**Finding the biaxial strain in the (100) plane that gives Ba2TaAlO6 (P4/mmm) a chosen volume per atom**

Calculations with PET-OMat-S in UPET 0.3.1 are used to find the biaxial strain in the (100) plane at which the volume per atom of Ba2TaAlO6 (P4/mmm) comes to 12.895 Å³, within 0.040 Å³. The available runs cover -2, -1, 0, +1 and +2 % and nothing in between.

At +2 %, the first calculation yields 13.596 Å³.

It is known that stretching a crystal usually gives it more volume. With the current value too high, the search moves to +1 % and obtains 13.415 Å³.

Drawing a straight line through the last two points puts the target near -1.9 %. The closest setting we can use is -2 %, and it yields 12.890 Å³.

This lies close enough to the target to end the search.

Listed below, in order of execution, are the runs that the text has just walked through.

| strain (%) | volume per atom (Å³) |
|---|---|
| 2 | 13.596 |
| 1 | 13.415 |
| -2 | 12.890 |